### Searching crystals of four elements for a given maximum zone-centre phonon frequency without LO shift

I have 14 crystals of four elements to choose from and want one with a maximum zone-centre phonon frequency without LO shift of 325.7 cm⁻¹, within 10.0 cm⁻¹. The maximum zone-centre phonon frequency without LO shift is calculated with PET-OMat-S in UPET 0.3.1, candidate by candidate.

The following table lists the mean nearest-neighbour distance for every candidate, as known from earlier calculations.

```
candidate    structure  mean nearest-neighbour distance (Å)
Y2MnIrPb2        P-4m2                                2.941
ZnAlAsS            R3m                                2.380
AlGa4P4N           R3m                                2.250
CoNiPtSi6         I4mm                                2.352
HfTiSbP         P6_3mc                                2.586
MgZn4Te2Se3        R3m                                2.532
Zr2Nb2MoC5        R-3m                                2.262
Zn3Ge3B2C2       P-6m2                                2.107
MnFeCo9Pt         P3m1                                2.513
AlWCN             P3m1                                1.966
CoPd3Si2Ge2       P4mm                                2.489
Al2SbAs2P           Cm                                2.454
KLaCr2O6        P4/mmm                                2.079
CoNi2IrSi4          Pm                                2.318
```

Among crystals of four elements, a larger mean nearest-neighbour distance mostly goes with a lower maximum zone-centre phonon frequency without LO shift, as earlier results show. This tells me which candidate to try. The first candidate is AlGa4P4N. Its maximum zone-centre phonon frequency without LO shift comes out as 563.4 cm⁻¹. Too high, so the next candidate should have a larger mean nearest-neighbour distance. I pick HfTiSbP, with 2.586 Å, which gives 380.5 cm⁻¹. The result lies above the target. Next I take Y2MnIrPb2, with a larger mean nearest-neighbour distance of 2.941 Å, and obtain 201.8 cm⁻¹. After three runs, I end the search here. Going by the results so far and the rule I used to choose candidates, the crystal I am looking for should have a mean nearest-neighbour distance between 2.586 Å and 2.941 Å. None of the crystals I have not yet tried falls in that range. The closest I came was HfTiSbP, with 380.5 cm⁻¹.